My aim in this section is to find the strain along [111] under uniaxial stress at which BaZrO3 (cubic perovskite) attains a volume per atom of 15.207 Å³, to within 0.008 Å³. The calculations were done with PET-OMat-S, using UPET. Calculations are available only at the following settings: -1, -0.5, 0, +0.5 and +1 %.

The run at 0 %, with which I began, gives 15.187 Å³.

It is known that stretching a crystal usually gives it more volume. With the current value too low, this points me towards +0.5 %, where the result is 15.225 Å³.

Since the results for 0 % and +0.5 % enclose the target of 15.207 Å³ and no setting lies between these two, the search cannot go further, although neither result is within the tolerance. A linear estimate puts the target at about +0.26 %. The best available setting is +0.5 %, with 15.225 Å³.